This entry searches 12 crystals of four elements for one with a transverse speed of sound of 2.9 km/s, within 0.1 km/s. Candidates are calculated one by one with MACE-MPA-0 in MACE. Earlier calculations give the volume per atom of each candidate:

| candidate | structure | volume per atom (Å³) |
|---|---|---|
| Al4CoNi2Pt | P4/mmm | 12.55 |
| Li2ZrSiO5 | P4/nmm | 11.25 |
| LiAgBi2O6 | R3 | 13.57 |
| YNbGe2O8 | I-4 | 11.03 |
| AlGaIn2Se6 | R3 | 23.92 |
| Ca2ZnCdO4 | P-42m | 16.25 |
| Y2Sc4As3Te3 | P-1 | 24.38 |
| Mg3Cd2Te2Se3 | R3m | 31.12 |
| HfSiGe2O8 | P-1 | 9.91 |
| SrHgPCl | Pmm2 | 30.20 |
| MgCdSe2O8 | C2/m | 14.02 |
| ScTaGe2O6 | Amm2 | 13.88 |

For crystals of four elements, earlier results indicate that the transverse speed of sound is mostly lower where the volume per atom is larger. The search uses this to decide which candidate to try.

1. Starting with AlGaIn2Se6 gives a transverse speed of sound of 1.6 km/s.
2. Too low, so the search moves to a smaller volume per atom. LiAgBi2O6 has 13.57 Å³ and gives 2.0 km/s.
3. The result is below the target. HfSiGe2O8 has a smaller volume per atom (9.91 Å³) and is tried next. It gives 4.4 km/s.
4. A straight line through the last two points meets the target near a volume per atom of 12.20 Å³. Among those left, Al4CoNi2Pt is nearest with 12.55 Å³. Its result is 2.9 km/s.

This is the one that was looked for, with the target of 2.9 km/s met.